Finding the biaxial strain in the (100) plane that gives GaAlP2 (P-4m2) a chosen volume per atom

What biaxial strain in the (100) plane brings the volume per atom of GaAlP2 (P-4m2) to 19.731 Å³? We accept anything within 0.040 Å³ and find it with PBEsol calculations in VASP. The settings we can run are -2.4, -1.6, -0.8 and 0 %, and those are the only ones available to us.

A first run at -2.4 % gives 19.638 Å³. The result is too low. It helps to recall that stretching a crystal usually gives it more volume. Following that, we try -0.8 %, which gives 20.066 Å³.

We know the answer lies somewhere between -2.4 % and -0.8 %. So we pick -1.6 % in that range and get 19.849 Å³. There is no setting left to try. Between -2.4 % and -1.6 %, which are neighbours, the result passes 19.731 Å³, but both runs fall outside the tolerance. We report -2.4 % as the closest, with 19.638 Å³, and note that a straight line between the two results gives about -2.05 %.